Locating a crystal of required band gap among crystals of space group P3m1

Which of 10 crystals of space group P3m1 has a band gap of 3.4 eV, within 0.1 eV? The band gap is calculated with SCAN in VASP 6.6.1, one candidate at a time. The structures were not relaxed with the method used here but were obtained earlier with PBEsol.

For all candidates the mean atomic mass is known in advance:

```
candidate   mean atomic mass (u)
In2AsP                     83.88
FeNiPt                    103.21
Mg6SeS5                    32.09
Al3CuIr                    67.34
MgCdS2                     50.21
MgZnGe2O4                  37.37
AlInAsP                    61.92
Nb2Mo2CO3                  54.72
GaIn3Sb4                  112.65
Co2Ni2PdPt                 89.46
```

For crystals of space group P3m1, earlier results suggest that a higher mean atomic mass usually comes with a smaller band gap, so the choice follows that trend.

The first candidate is AlInAsP. Its band gap comes out as 1.3 eV. The value is too low. Moving to a lower mean atomic mass, we calculate Mg6SeS5, whose mean atomic mass is 32.09 u, and obtain 3.4 eV. Its result lies within the tolerance, so this is the crystal that was looked for.